Finding the biaxial strain in the (001) plane at which Ta3NbO10 (Amm2) attains a chosen density

This section concerns the biaxial strain in the (001) plane needed for the density of Ta3NbO10 (Amm2) to reach 5.86 g/cm³, within a tolerance of 0.01 g/cm³. I ran PET-OMAD-S+D3(BJ) calculations in UPET at successive settings. Calculations can be carried out only at the following settings: -3.6, -2.4, -1.2 and 0 %.

The first run, at 0 %, gave 5.59 g/cm³. It is known that stretching a crystal usually lowers its density. As my value so far was too low, I moved to -2.4 %, where the calculation gave 5.77 g/cm³. A straight line through the last two runs reaches the target at about -3.6 %. The nearest available setting is -3.6 %, which gave 5.86 g/cm³. With this value inside the tolerance, I stopped the search after three runs in total.